## Screening crystals of space group Cmmm by degree of spin polarisation near the Fermi level

The search is among 11 crystals of space group Cmmm. The target is a degree of spin polarisation near the Fermi level of 73 %, within 3 %. Calculations are made singly, with r2SCAN in VASP.

For each candidate, mean nearest-neighbour distance has already been calculated. The results are given in the table.

```
candidate	mean nearest-neighbour distance (Å)
ZnFe5	2.475
Fe4Co3Ni	2.455
Al4CoPtRh2	2.541
VSnS4	2.408
TaVO4	1.987
MnFe4Co3	2.456
MnIr	2.594
Al4CoPtRu2	2.543
Fe4Co3Pt	2.465
VIrO4	1.932
Mn4AlInB4	2.063
```

It has been found for crystals of space group Cmmm that, where the mean nearest-neighbour distance is larger, the degree of spin polarisation near the Fermi level is mostly lower. This guides the search. The first choice is Fe4Co3Pt, with a result of 63 %. The value is too low. The next candidate, Fe4Co3Ni, has a smaller mean nearest-neighbour distance (2.455 Å). For it, 66 % is obtained. This is too low. So a crystal with a smaller mean nearest-neighbour distance is taken next: VSnS4, with 2.408 Å. It gives 74 %. The crystal sought has therefore been found.